Search over share of Th replaced by Sc for a given mean nearest-neighbour distance of Th (fcc)

For Th (fcc), the mean nearest-neighbour distance depends on the share of Th replaced by Sc. Runs with r2SCAN in the unnamed code find the share of Th replaced by Sc that gives 3.5118 Å, within 0.0100 Å. Runs are possible only at 0, 25, 50, 75 and 100 %.

The search starts at 0 %. The result is 3.5644 Å. Run 1 was at an end of the available range. The value was too high. The search continues on the one remaining side. Setting 50 % gives 3.3987 Å. The last two runs define a straight line. It meets the target near 16 %. The closest setting is 25 %, which gives 3.5149 Å. This is close enough. The search stops.